At which biaxial strain in the (001) plane does ZrTiPb2O6 (Pmm2) have a strain normal to the plane of 1.24 %? A deviation of up to 0.30 % is accepted. The search uses PBEsol calculations run in Quantum ESPRESSO 7.5. Runs are possible only at the following settings: -1.5, -0.75, +0.75 and +1.5 %.

Run 1: +1.5 %. Result: -2.00 %. The last result was too low. It follows from physics that a crystal that is stretched in a plane usually gets thinner across it. The search accordingly proceeds to +0.75 %. The run gives -1.09 %. Drawing a straight line through the last two runs puts the target at about -1.17 %. The run is made at -1.5 %, as close as possible. It gives 3.02 %. A linear estimate from the last two runs gives about -0.53 %. The closest setting available is -0.75 %. The run there gives 1.38 %. This lies within the tolerance. The search ends after four runs.